The aim is to find the biaxial strain in the (0001) plane at which Cr2Te3 (P-31c) has a density of 6.693 g/cm³ (tolerance 0.010 g/cm³). Calculations were run with PBEsol in VASP. The available settings are limited to 0, +1, +2 and +3 %.

A first calculation at 0 % returns 6.833 g/cm³.

The current value is too high, and stretching a crystal usually lowers its density. The search therefore continued with +2 %, which produced 6.691 g/cm³. This is within the tolerance of the target, so the search ends here.